**Which of the films with (11-20) faces has the ionisation energy we are after?**

This example shows how to search 12 films with (11-20) faces for an ionisation energy of 4.89 eV, to within 0.09 eV, by calculating the ionisation energy of one candidate at a time with r2SCAN in VASP. The table below lists the mean nearest-neighbour distance of each candidate, taken from earlier calculations.

```
candidate,crystal structure,film,mean nearest-neighbour distance (Å)
K4HgP2(11-20),R-3m,8.4 Å,2.8443
MgSiN2(11-20),R-3m,7.1 Å,1.8882
AlIn2Sb3(11-20),P3m1,6.8 Å,2.7483
Al2CO(11-20),P-6m2,6.9 Å,1.9167
RbYS2(11-20),R-3m,4.1 Å,2.7887
Al2SbAs(11-20),R3m,4.2 Å,2.4529
NaCNO(11-20),R3m,5.2 Å,1.4726
MgZn2Se3(11-20),P3m1,8.1 Å,2.4231
BaCd2P2(11-20),P-3m1,6.7 Å,2.7186
ZnHgSe2(11-20),R3m,6.2 Å,2.4647
MgZnO2(11-20),P3m1,8.2 Å,1.9232
Al2O3(11-20),R3m,9.1 Å,1.7940
```

For films with (11-20) faces, earlier results suggest that the ionisation energy is mostly lower where the mean nearest-neighbour distance is larger. This is our guide in choosing the next candidate.

We start with K4HgP2(11-20), whose ionisation energy comes out as 2.80 eV. Since the value is too low, we look for a smaller mean nearest-neighbour distance. MgZnO2(11-20) has 1.9232 Å, and its result is 5.87 eV. We are above the target, so we go to MgZn2Se3(11-20), whose mean nearest-neighbour distance is larger at 2.4231 Å. This gives 6.14 eV. With MgZn2Se3(11-20), we have moved away from the target despite the rule of thumb. The mean nearest-neighbour distance alone does not decide the result, and we carry on searching. Since the value is too high, we look for a larger mean nearest-neighbour distance. AlIn2Sb3(11-20) has 2.7483 Å, and its result is 4.94 eV. This lies within the tolerance, so we have found our crystal after four runs.